Results of the bulk modulus search over crystals that contain aluminium

Among 10 crystals that contain aluminium, I looked for one with a bulk modulus of 185.2 GPa, within 7.0 GPa, calculating one at a time with r2SCAN in VASP. The table below collects the formation energy of the candidates from earlier calculations.

| candidate | formation energy (eV/atom) |
|---|---|
| AlInB2N4 (P-4m2) | -0.62 |
| Al2In2BiAs3 (Pm) | -0.35 |
| Al2InSb3 (Imm2) | -0.25 |
| AlNiCuIr (Pmmm) | -0.42 |
| Sc2AlN3 (P-3m1) | -1.90 |
| NbAl5Ni2 (I4/mmm) | -0.57 |
| Al2InAs3 (P3m1) | -0.53 |
| AlSb (wurtzite) | -0.25 |
| Al4As3P (P-43m) | -0.66 |
| Al2SbAs (P-6m2) | -0.10 |

The guide here was a trend from earlier results for crystals that contain aluminium, in which a higher formation energy mostly comes with a lower bulk modulus.

Al2InAs3 came first and gave 69.3 GPa. The value was below the target. Going to a lower formation energy meant Sc2AlN3, at -1.90 eV/atom, which gave 228.0 GPa. To bring the value down, I chose Al4As3P, with a higher formation energy of -0.66 eV/atom, and it gave 80.1 GPa. The search has come to an end without a match. Going by the results so far and the rule that guided the search, the crystal we want should have a formation energy between -1.90 eV/atom and -0.66 eV/atom, but none of the untried candidates falls in that range. The closest I got was Sc2AlN3, at 228.0 GPa.